### Finding the share of Sc replaced by Al that gives ScN (rock salt) a chosen volume per atom

Which share of Sc replaced by Al gives ScN (rock salt) a volume per atom of 8.2 Å³, within 0.1 Å³? Runs with PBEsol in VASP settle it. Runs are possible only at the following settings: 0, 25, 50, 75 and 100 %.

First run: 25 %, result 10.6 Å³. That is too high, and one run does not show which way to go. A second run at 50 % gives 9.9 Å³. The step helped but not enough. Going further, to 100 %, gives 8.3 Å³. Close enough to the target. Search finished after three runs.